We look for the biaxial strain in the (10-10) plane that gives Li6AsP (P-6m2) a mean nearest-neighbour distance of 2.4909 Å, within 0.0030 Å. Each run is a PET-MAD-S 1.6 calculation in UPET 0.3.1. Runs were possible at a fixed set of settings only. These were 0, +1.5, +3 and +4.5 %.

We start at +4.5 %. The result is 2.5476 Å. The current value is too high. Here the physics helps, since stretching a crystal usually moves its atoms apart. The next setting is therefore +3 %. It gives 2.5291 Å. Fitting a straight line to the last two runs gives about -0.1 %. So the next run is at 0 %. It gives 2.4915 Å. This is close enough to the target of 2.4909 Å. The search stops after three runs.